The question is which biaxial strain in the (001) plane brings the band gap of AlGa2BP4 (Pm) to 0.62 eV, within 0.03 eV. Calculations with PBEsol in VASP answer it. Runs are available only at -4.5, -3, -1.5 and 0 %.

First run, at -3 %: 0.15 eV. Too low. With one run the direction is unknown, so a second run is made at -4.5 %: 0.00 eV.

The last change took the value away from the target. At 0 %, on the other side, the result is 0.64 eV. The result lies within tolerance. Total: three runs. Interpolation between runs puts exactly 0.62 eV at about -0.12 %.